Screening crystals that contain manganese by density

Which of 12 crystals that contain manganese has a density of 6.5 g/cm³, within 0.3 g/cm³? The density is calculated with PBEsol in VASP 6.6.1, one candidate at a time.

Already available is the mean atomic mass of every candidate, as shown below.

```
candidate	mean atomic mass (u)
Mn2Ni5Pt (Pmmm)	75
MnCdFePb (P4mm)	108
MnInNiAu (F-43m)	106
TiMnO4 (Cmmm)	28
MnAs (NiAs type)	65
La2MnO4 (I4/mmm)	57
Mn2FeCoGe2 (P-6m2)	62
MnFePt2 (P4/mmm)	125
MnCoPt2B2 (Cm)	88
TiMn6Al3As3 (P-6m2)	53
MnSb (NiAs type)	88
MnNi9Pt2 (P4/mmm)	81
```

Earlier results for crystals that contain manganese show that those with a higher mean atomic mass mostly have a higher density. This guides the choice of candidates.

1. Candidate 1, MnInNiAu, yields 11.5 g/cm³.
2. Too high. Next is Mn2FeCoGe2, whose mean atomic mass is lower at 62 u. Result: 8.8 g/cm³.
3. To bring the value down, TiMn6Al3As3 is chosen for its lower mean atomic mass of 53 u. It yields 6.5 g/cm³.

This is the crystal the search was looking for.